## Biaxial strain in the (110) plane needed to reach a target minimum direct gap in ZrTiPb2O6 (P4mm)

For ZrTiPb2O6 (P4mm), the question is which biaxial strain in the (110) plane gives a minimum direct gap of 2.651 eV, within 0.010 eV. Calculations with PBEsol, run in VASP 6.6.1, are used to answer it. The data set covers the settings -3.6, -2.4, -1.2 and 0 % and no others.

The first run, at −1.2 %, gives 2.748 eV. Since the result is too high and a single run gives no direction, the next calculation is at −2.4 %. The result is 2.649 eV. This is within the tolerance, so the search ends here. Exactly 2.651 eV would lie at about −2.38 %, according to an interpolation between the runs.